## A search for a target lattice parameter a of Ti2N (rutile) by adjusting the share of Ti replaced by V

The aim is to find the share of Ti replaced by V at which the lattice parameter a of Ti2N (rutile) reaches 4.83 Å, within 0.01 Å. Calculations with PBEsol in the unnamed code are used to answer this. The choice is limited to 0, 6.25, 12.5 and 25 %, because runs were possible only at these settings.

We start at 6.25 %, which gives 4.89 Å. Because the value is too high and one run gives no direction, a second calculation is done at 0 %. The result is 4.90 Å. The last step led away from the target. Switching to the other side at 12.5 % gives 4.87 Å. From a straight line through the last two runs, the target should be reached near 29.2 %. The run at 25 %, the nearest available setting, gives 4.84 Å. The result lies close enough to 4.83 Å to count as a match, and the search stopped here.